The aim is to find which of 11 crystals of space group Cm that contain sulfur has a band gap of 1.506 eV, within 0.050 eV. The band gap is calculated for one candidate at a time with r2SCAN in GPAW. For each candidate, the formation energy was already available from earlier calculations:

```
candidate    formation energy (eV/atom)
Ge3Sb2Te3S3                      -0.091
Cd4TeSeS2                        -0.711
Mg3CdS4                          -1.462
Sn4TeSe2S5                       -0.429
Ge3Sn2Se4S                       -0.247
Ta2Nb4S15                        -0.889
ZnCd5SeS5                        -0.825
Cd7Te3Se3S                       -0.528
KNaAg4S3                         -0.562
Zn2Cd3Se2S3                      -0.839
Cd5HgSeS5                        -0.716
```

The next candidate was chosen using a trend from earlier results for crystals of space group Cm that contain sulfur: a higher formation energy mostly goes with a smaller band gap. For the first candidate, Cd4TeSeS2, the result is 0.882 eV. Since the value is too low, the next candidate is Zn2Cd3Se2S3, with a lower formation energy of -0.839 eV/atom. Its result is 1.503 eV. This crystal meets the target within the tolerance, which ended the search after two runs.